# Finding a given ionisation energy among films with (110) faces

Which of 10 films with (110) faces has an ionisation energy of 5.29 eV within 0.08 eV? Candidates calculated in turn with HSE06 using VASP 6.6.1. Geometry from a prior relaxation with PBEsol.

Candidates with their band gap, as calculated before:

| candidate | crystal structure | film | band gap (eV) |
|---|---|---|---|
| In3SbAs2(110) | – | 13 Å, Sb at the surface | 0.974 |
| Cs2Ga2Br3Cl3(110) | Fmm2 | 7.5 Å | 3.659 |
| GaSb(110) | zinc blende | 17.3 Å | 1.088 |
| GaP(110) | – | 8 Å, P at the surface | 1.888 |
| InAs(110) | – | 11 Å, As at the surface | 1.312 |
| InCuSe2(110) | I-42d | 4.1 Å | 2.152 |
| ScInN2(110) | P4/mmm | 9.1 Å | 0.962 |
| NaLiCl2(110) | P4/mmm | 13.4 Å | 6.579 |
| TiC(110) | zinc blende | 11.6 Å | 0.797 |
| GaAgTe2(110) | I-42d | 11.1 Å | 2.028 |

For films with (110) faces, earlier results give a trend: where the band gap is larger, the ionisation energy is mostly higher. The choice of candidates follows this. Start with ScInN2(110): 4.27 eV. To bring the result up, InCuSe2(110) is calculated next, with a larger band gap of 2.152 eV. It gives 5.85 eV. Estimate by straight line: band gap ≈ 1.730 eV. Next GaP(110) (1.888 eV): 5.81 eV. Above target. The next candidate, GaSb(110), has a smaller band gap of 1.088 eV and returns 4.84 eV. Linear estimate: band gap about 1.459 eV. Closest remaining candidate InAs(110) (1.312 eV): 5.24 eV. This crystal fits. No further candidates checked.